Search for a target longitudinal speed of sound among crystals with the half-Heusler structure that contain silicon

The longitudinal speed of sound of 10 crystals with the half-Heusler structure that contain silicon is calculated one candidate at a time, with SevenNet-l3i5 in SevenNet 0.13.0, until one comes within 0.10 km/s of 4.72 km/s.

For each candidate, the mean nearest-neighbour distance has been determined in earlier calculations:

| candidate | mean nearest-neighbour distance (Å) |
|---|---|
| VCoSi | 2.359 |
| TaCoSi | 2.450 |
| LiPtSi | 2.481 |
| RuMoSi | 2.502 |
| NbCoSi | 2.453 |
| TiNiSi | 2.407 |
| PdPtSi | 2.482 |
| TiCoSi | 2.401 |
| HfRuSi | 2.610 |
| PtIrSi | 2.468 |

Earlier results for crystals with the half-Heusler structure that contain silicon show that a larger mean nearest-neighbour distance mostly goes with a lower longitudinal speed of sound. This tendency guided the choice of candidates.

1. The search begins with LiPtSi, which gives 3.91 km/s.
2. To raise the result, a candidate with a smaller mean nearest-neighbour distance is selected: TaCoSi (2.450 Å), giving 4.69 km/s.

Its value lies within the tolerance, and it is thus the crystal sought.